Among 8 films with (100) faces, I looked for one with an ionisation energy of 6.7 eV (within 0.1 eV), calculating candidates one by one with PBE0 in the unnamed plane-wave code. These values refer to structures relaxed beforehand with r2SCAN. The table below gives the band gap of the candidates, taken from earlier calculations.

```
candidate,crystal structure,film,band gap (eV)
Ga2In3As5(100),Imm2,8.4 Å,2.255
FeAs2(100),Pnnm,7.9 Å,0.418
MgCdHg3S5(100),Imm2,8.3 Å,2.700
In3AsP2(100),Imm2,4.2 Å,3.081
ZrSO(100),P4/nmm,10.7 Å,3.111
SrBiClO2(100),Cmcm,11.4 Å,3.582
Sr2GaSbO6(100),I4/m,11.0 Å,3.323
GaAlN2(100),P-4m2,11.0 Å,4.016
```

For films with (100) faces, previous results indicate that the band gap and the ionisation energy tend to rise together: where the band gap is larger, the ionisation energy is mostly higher as well. This informs the order of candidates.

The calculation for ZrSO(100), the first candidate, gives 6.9 eV.

The value is too high. Moving to a smaller band gap, the next candidate was MgCdHg3S5(100), with 2.700 eV, and it gave 6.7 eV.

That matches the target of 6.7 eV, so this crystal is the one looked for.